Finding the biaxial strain in the (001) plane that gives ZrNbPb2O6 (P4/mmm) a chosen mean nearest-neighbour distance

We want the mean nearest-neighbour distance of ZrNbPb2O6 (P4/mmm) to come to 2.166 Å, within 0.003 Å, and ask which biaxial strain in the (001) plane achieves this. The answer comes from PET-MAD-S 1.6 calculations in UPET. We can carry out runs at -4.5, -3, -1.5 and 0 % and at no other settings.

The first run, at 0 %, gives 2.202 Å.

So far the value is too high. Physics gives a clear hint here: stretching a crystal usually moves its atoms apart. Following that hint, we move to -3 % and obtain 2.165 Å.

This is within the tolerance, and the search ends here after two runs.

For exactly 2.166 Å, interpolation between the runs suggests a setting of about -2.92 %.